For 11 crystals that contain zirconium, the mean nearest-neighbour distance is computed one by one with rigid-ion Morse using LAMMPS 22 Jul 2025, until a value of 1.744 Å within 0.010 Å is found.

The candidates are listed below together with their known mean atomic mass.

| candidate | structure | mean atomic mass (u) |
|---|---|---|
| ZrTi2GeO8 | P2 | 32.3 |
| ZrSiGe2O8 | C2/m | 32.7 |
| ZrZnO3 | R3c | 40.9 |
| BaSrZrSnO6 | P4/mmm | 53.1 |
| Sr2ZrSnO6 | P4/mmm | 48.1 |
| ZrSnO4 | I4_1/a | 45.7 |
| ZrSiO4 | Fmmm | 30.6 |
| Zr4GeO10 | Immm | 39.8 |
| BaSrZrTiO6 | P4_2/mmc | 46.0 |
| Ba2ZrSnO6 | P4/mmm | 58.1 |
| Zr2SiSnO8 | Pmmm | 38.1 |

For crystals that contain zirconium, a larger mean nearest-neighbour distance has mostly been found together with a higher mean atomic mass in earlier results, and candidates are chosen on this basis.

For Zr2SiSnO8, the first candidate, a mean nearest-neighbour distance of 1.952 Å is calculated.

Since the result is too high, a lower mean atomic mass is required. The candidate ZrSiO4 (30.6 u) gives 1.741 Å.

This crystal is accordingly taken as the one that was looked for, and no further crystals are examined.